### Effective electron mass among crystals that contain aluminium

In this part we want to find which of 8 crystals that contain aluminium has an effective electron mass of 0.38 mₑ, within 0.01 mₑ. The effective electron mass is calculated for one candidate at a time with LDA in FLEUR. The structures we used were relaxed beforehand with a different method, PBE+D3(BJ).

The table below lists the band gap of each candidate, taken from earlier calculations.

| candidate | band gap (eV) |
|---|---|
| AlCl3 (C2/m) | 4.9 |
| Al2Ga2Te2SeS (P3m1) | 0.6 |
| LaAlTe3 (P3m1) | 0.5 |
| MgAl2Se2S2 (R-3m) | 2.1 |
| Al2SeS (R3m) | 1.2 |
| AlInO3 (R3m) | 0.5 |
| AlGaO3 (R3m) | 1.9 |
| YAlO3 (P3m1) | 2.8 |

Our choice was guided by earlier results for crystals that contain aluminium, where those with a larger band gap mostly also have a larger effective electron mass.

We started with AlCl3, which gives 1.00 mₑ. Since this is too high, the next candidate should have a smaller band gap. We chose AlGaO3 (1.9 eV) and got 0.30 mₑ. Drawing a straight line through the two latest results, we expect the target near a band gap of 2.2 eV. The closest remaining candidate is MgAl2Se2S2 at 2.1 eV, which gives 0.19 mₑ. Against our rule of thumb, MgAl2Se2S2 ends up further from the target. This shows that the band gap is not the only thing that counts, so we continued the search. Since the value is below the target, the next choice is YAlO3, whose band gap is larger at 2.8 eV. The result is 0.38 mₑ. This crystal fits the target of 0.38 mₑ, and the search ends after four runs.